One by one, 9 point defects in crystals that contain selenium are calculated with PBE+D3(BJ) in GPAW, with the goal of finding a change in volume per atom of -0.35 % within 0.04 %. For each candidate, the table below lists the distance to the site's neighbours obtained in earlier calculations.

```
candidate	crystal structure	defect	mean distance to neighbours (Å)
W2SeS3	P3m1	8.33% P	2.408
HfSe2	CdI2 type	Zr-doped, cell of 27 atoms	2.683
Mo4TeSe5S2	P3m1	20% Cl	2.579
VMoSe2S2	P3m1	Sb-doped, cell of 24 atoms	2.781
MoSe2	P6_3/mmc	6.25% P, −3% biaxial strain in the (0001) plane	2.391
TiSnSe4	P2/m	Sb-doped, cell of 24 atoms	2.747
MoSeS	P-3m1	As-doped, cell of 36 atoms	2.528
HfSeS	P-3m1	Sb-doped, cell of 24 atoms	2.722
Ga2In2TeSe3	P3m1	Hg-doped, cell of 32 atoms	2.658
```

Earlier results for point defects in crystals that contain selenium show that those with a larger distance to the site's neighbours mostly have a larger change in volume per atom. This trend guides the choice among the candidates.

Starting with Sb-doped VMoSe2S2, we obtain a change in volume per atom of -0.05 %. Being above the target, this result leads us to Sb-doped TiSnSe4, which has a smaller distance to the site's neighbours of 2.747 Å. The calculation returns 0.13 %. The result for Sb-doped TiSnSe4 moved away from the target, against the rule of thumb, so the distance to the site's neighbours is evidently not all that matters. The search continues. Since the value is too high, we move to a crystal with a smaller distance to the site's neighbours, namely Zr-doped HfSe2 at 2.683 Å. Its result is -0.03 %. A linear estimate from the last two results suggests a distance to the site's neighbours near 2.555 Å. The closest remaining candidate is Mo4TeSe5S2 with 20% Cl, with 2.579 Å, which yields -0.33 %. This crystal is therefore the one being looked for, and the search stops.